This page records a search among 12 crystals of space group Cc for a density of 6.616 g/cm³ (tolerance 0.200 g/cm³). Calculations were done one by one with PBE in VASP.

Known mean atomic mass of the candidates:

| candidate | mean atomic mass (u) |
|---|---|
| Hf2N2O | 80 |
| SiGe3 | 61 |
| PdPtSi2 | 89 |
| Na2In2GeS6 | 49 |
| NbAlBi | 110 |
| GaIn2N3 | 57 |
| Ti2N2O | 28 |
| SrAgAsS3 | 61 |
| Sr2Hf2Pb2Bi | 165 |
| Zr2N2O | 45 |
| GaAgSeS | 72 |
| GaIn2Sb3 | 111 |

Among crystals of space group Cc, a higher mean atomic mass has mostly gone with a higher density in earlier results, so I let that guide which candidate to try. The search starts at NbAlBi, whose density is 8.215 g/cm³. Above the target, so I went to a lower mean atomic mass. PdPtSi2 (89 u) gives 9.769 g/cm³. The result for PdPtSi2 moved away from the target, against the rule of thumb, so mean atomic mass is not all that counts. I continued the search. Since the result is above the target, I picked Zr2N2O, with a lower mean atomic mass of 45 u. Its result is 5.755 g/cm³. A straight line through the last two results puts the target at a mean atomic mass of about 54 u. The nearest candidate left is GaIn2N3 (57 u), and it gives 6.516 g/cm³. That matches the target of 6.616 g/cm³ within the tolerance, so this crystal is the one, found after four runs.